## Search over biaxial strain in the (001) plane for a target minimum optical phonon frequency of Al2Os (I4/mmm)

This section determines the biaxial strain in the (001) plane for which Al2Os (I4/mmm) has a minimum optical phonon frequency of 242.89 cm⁻¹, with a tolerance of 0.10 cm⁻¹. The calculations were done with UPET at the PET-OMAD-S level. Permitted settings for the runs: -1.6, -0.8, 0, +0.8 and +1.6 %.

At -1.6 %, the calculated value is 245.44 cm⁻¹. Because the first run was made at an end setting and gave a value above the target, the search can continue on one side only. The next run uses -0.8 % and gives 243.88 cm⁻¹. The linear estimate is -0.29 %. The next run is therefore at 0 %, and it gives 243.26 cm⁻¹. A linear estimate from the last two points puts the target near +0.48 %. The run at +0.8 %, the closest available setting, gives 242.92 cm⁻¹. The result is within the tolerance, so no further runs are needed. Total: four runs.